**How strain along [110] under uniaxial stress controls the volume per atom of TiNbPb2O6 (P4/mmm)**

The task: find the strain along [110] under uniaxial stress at which the volume per atom of TiNbPb2O6 (P4/mmm) comes to 13.25 Å³, within 0.01 Å³. The runs use MACE-MPA-0 in MACE 0.3.16. We may pick from -4.5, -3, -1.5 and 0 %. No other setting can be run.

Run one is at 0 %. It yields 13.29 Å³. Here the result is too high. It is known that stretching a crystal usually gives it more volume. Following this, we try −1.5 %. It yields 13.23 Å³. The search ends without a match. Settings −1.5 % and 0 % are neighbours, and 13.25 Å³ falls between their results. Both miss the tolerance. Of the two, −1.5 % comes closest at 13.23 Å³. Linear interpolation puts the target near −1.0 %.